Task: find the shear strain between [100] and [010] at which the mean nearest-neighbour distance of NbW2CN2 (C2) reaches 2.1671 Å, within 0.0008 Å. Calculations with PBEsol in the unnamed code. Runs are available only at 0, +0.75, +1.5 and +2.25 %.

First run at 0 % gives 2.1833 Å. Result of the first run is above the target. That run already sat at the limit of the range, so the search can only move one way. +1.5 % gives 2.1728 Å. Estimate by straight line: +2.31 %. Next run at +2.25 %: 2.1669 Å. This is within the tolerance around the target of 2.1671 Å, so the search ends here after three runs.